Goal: find the pressure at which the lattice parameter c of MgAl2GeC (P3m1) reaches 6.3737 Å, within 0.0100 Å. Calculated with PBE in VASP 6.6.1. The available settings are 0, 1.5, 3, 4.5 and 6 GPa. Nothing in between can be run.

First calculation at 0 GPa gives 6.4033 Å.

3 GPa is next, because pressure usually shortens the lattice parameters and the value so far is too high. It gives 6.3026 Å.

A line through the last two points hits the target near 0.9 GPa. Closest option is 1.5 GPa. Got 6.3504 Å.

No setting meets the target. The target of 6.3737 Å lies between the results for 0 GPa and 1.5 GPa. Neither result is within the tolerance. The closest is 1.5 GPa, with 6.3504 Å. A straight line between the two results reaches 6.3737 Å at about 0.8 GPa.

The runs above, listed in order:

```
pressure (GPa)   c (Å)
0               6.4033
3               6.3026
1.5             6.3504
```